## The strain along [001] under uniaxial stress at which Fe2NiPt (Cmmm) reaches a given volume per atom

The task here is to find the strain along [001] under uniaxial stress at which the volume per atom of Fe2NiPt (Cmmm) comes to 12.62 Å³, within 0.01 Å³. We answer it by calculation with PBE in VASP. For this question the available settings are -3, -2, -1 and 0 %, and the answer must be drawn from among them.

A first calculation at 0 % yields 12.77 Å³. The value so far is too high. Since stretching a crystal usually gives it more volume, the next setting lies on the side that corrects this, and it is -1 %. It gives 12.70 Å³. A straight line through the last two points meets the target at about -2.1 %. The nearest available setting, -2 %, yields 12.63 Å³. The target of 12.62 Å³ is thus met within the tolerance, and the search ends.